# Finding the pressure that gives ScAgF4 (P4/mmm) a chosen lattice parameter c

For ScAgF4 (P4/mmm), we look for the pressure at which the lattice parameter c comes to 6.1018 Å, within 0.0300 Å. Each run is a calculation with PBEsol in VASP 6.6.1. Calculations are available only at the following settings: 0, 4, 8 and 16 GPa.

We start at 16 GPa and obtain 6.0397 Å. The value so far is too low. Since pressure usually shortens the lattice parameters, the next setting should lie on the side this indicates, so we try 8 GPa. It gives 6.2100 Å. Neither 8 GPa nor 16 GPa reaches 6.1018 Å within the tolerance, although the target lies between their results and no setting lies between them. We therefore report 16 GPa, with 6.0397 Å, as the closest. Linear interpolation suggests the target would be met at about 13.1 GPa.